# Maximum zone-centre phonon frequency without LO shift of Na2NiO2 (Immm) tuned by strain along [100] under uniaxial stress

Goal: a maximum zone-centre phonon frequency without LO shift of 613.6 cm⁻¹ (within 0.5 cm⁻¹) for Na2NiO2 (Immm), to be reached by adjusting the strain along [100] under uniaxial stress. All runs used LDA in SIESTA. Runs were possible only at 0, +1, +2 and +3 %.

The series began at 0 %, with a result of 617.6 cm⁻¹. The result of the first run, made at an end of the range of settings, was too high. That left only the settings on one side. +2 % was tried next and gave 610.2 cm⁻¹.

Fitting a straight line to the last two runs gave about +1.1 %. The closest setting on hand, +1 %, was run next and gave 613.8 cm⁻¹. That met the target within the tolerance. The search was closed after three runs.